# Adjusting pressure to reach a target density in Al3B5N8 (Pmm2)

This search looks for the pressure that brings the density of Al3B5N8 (Pmm2) to 2.653 g/cm³ within 0.009 g/cm³. All runs use rev-vdW-DF2 in Quantum ESPRESSO. Runs are possible only at the following settings: 0, 1, 2 and 3 GPa.

At 0 GPa, the first result is 2.481 g/cm³.
So far the result is too low. It is known that pressure raises the density. Following this, the search moves to 1 GPa and obtains 2.548 g/cm³.
From the last two runs, a straight line puts the target at about 2.6 GPa. Closest to that is 3 GPa, with a result of 2.655 g/cm³.
Here the result falls within the tolerance around the target 2.653 g/cm³, and the search ends.

All of the runs mentioned above appear in the following table, in the order they were carried out.

| pressure (GPa) | density (g/cm³) |
|---|---|
| 0 | 2.481 |
| 1 | 2.548 |
| 3 | 2.655 |